The target is a density of 12.417 g/cm³ ± 0.005 g/cm³ for NiPtGe (Pm). The biaxial strain in the (010) plane is varied and each setting is evaluated with PBE in SIESTA. Calculations are available only at the following settings: -1.6, -0.8, 0, +0.8 and +1.6 %.

At −1.6 %, the initial calculation yields 12.483 g/cm³. It is known that stretching a crystal usually lowers its density. As the value so far is too high, the search moves to 0 %, which gives 12.419 g/cm³. With this result inside the tolerance, the search concludes after two runs.